**Which of the crystals that contain phosphorus has the wanted density?**

The question is which of 12 crystals that contain phosphorus has a density of 2.403 g/cm³, within 0.200 g/cm³. It is answered by calculating the density of the candidates one by one, with PBEsol in GPAW. The mean atomic mass of each candidate is already known and is listed in the following table.

| candidate | mean atomic mass (u) |
|---|---|
| AuBiPI (R3m) | 140.96 |
| Zn2Si2AsP3 (C2) | 44.35 |
| Zn3P2 (Pn-3m) | 51.62 |
| Cu2PSe (R-3m) | 59.26 |
| In8As5P3 (Pm) | 86.63 |
| CaMg2P2 (P-3m1) | 30.13 |
| Si2SnPbAs2P2 (Cm) | 74.23 |
| Au2P3 (C2/m) | 97.37 |
| W2Mo2BP (P2_1) | 100.23 |
| In6As5P (P3m1) | 91.21 |
| BaPbPBr (Pmm2) | 113.85 |
| MgInP2C2 (Pmm2) | 37.52 |

The choice of candidates can be guided by earlier results for crystals that contain phosphorus. In those, the density was mostly higher when the mean atomic mass was higher.

A value of 4.422 g/cm³ is obtained for BaPbPBr, the first candidate. The value is too high. The next candidate is therefore In8As5P3, whose mean atomic mass of 86.63 u is lower, and 5.326 g/cm³ is found for it. The rule of thumb does not hold for In8As5P3: its result has moved away from the target. Other factors besides mean atomic mass must play a part, and the search is continued. A lower mean atomic mass should bring the value down, so Zn3P2 is chosen, with 51.62 u. Its result is 4.832 g/cm³. This result is too high, so a crystal with a lower mean atomic mass is chosen next: CaMg2P2, whose mean atomic mass is 30.13 u. It gives 2.364 g/cm³. With this crystal the target is reached, so no further candidates need to be calculated.